Finding the pressure that gives Ag6AsPO8 (P23) a target lattice parameter a

The target is a lattice parameter a of 5.852 Å (within 0.010 Å) for Ag6AsPO8 (P23). Calculations with PBEsol in Quantum ESPRESSO 7.5 locate the required pressure. Within this study, simulations are restricted to 0, 4, 8, 12 and 16 GPa.

We start at 8 GPa and obtain 5.904 Å. At this stage the result is too high. It is known that pressure usually shortens the lattice parameters. The search therefore moves to 12 GPa, which yields 5.850 Å. This lies within the tolerance of the target, so the search ends after two runs. The interpolated setting for exactly 5.852 Å is about 11.85 GPa.